The aim is to find, among 8 crystals that contain carbon, one with a band gap of 3.591 eV, within 0.100 eV. We calculate the band gap for one candidate at a time with PBEsol+U in VASP. All geometries were relaxed with PBEsol first, and the values here were calculated on those. The candidates and their known values of mean atomic mass are listed below.

\begin{tabular}{lrr}
\hline
candidate & structure & mean atomic mass (u) \\
\hline
CaCdC2O6 & R-3 & 27 \\
Ti4In2CO & P-3m1 & 56 \\
MgCdC2O6 & R-3 & 26 \\
Gd2C & R-3m & 109 \\
ZnCO3 & R-3c & 25 \\
CdFeC2O6 & R-3 & 29 \\
ZnCdC2O6 & R-3 & 30 \\
Ti2CO & R-3m & 31 \\
\hline
\end{tabular}

Earlier results for crystals that contain carbon show that those with a higher mean atomic mass mostly have a smaller band gap. This helps decide which candidate to try next.

Starting with ZnCO3, we get 3.933 eV.

The result is above the target, so the next candidate should have a higher mean atomic mass. ZnCdC2O6, with 30 u, comes out at 3.492 eV.

This is the crystal the search was after, found after two runs.